## Basal-plane lattice thermal conductivity at 300 K of Na2HgO2 (I4/mmm) as a function of pressure

This section describes a search for the pressure that brings the basal-plane lattice thermal conductivity at 300 K of Na2HgO2 (I4/mmm) to 6.60 W/(m K), within a tolerance of 0.40 W/(m K). All runs used PET-OMAD-S in UPET. Runs could be performed only at 0, 2.5, 5 and 7.5 GPa.

The search begins at 0 GPa, with a result of 4.22 W/(m K). Because the first run was made at an extreme setting and its value came out too low, the search can move in one direction only. With 2.5 GPa, the result is 6.54 W/(m K). This is within the tolerance of the target, and the search ends here.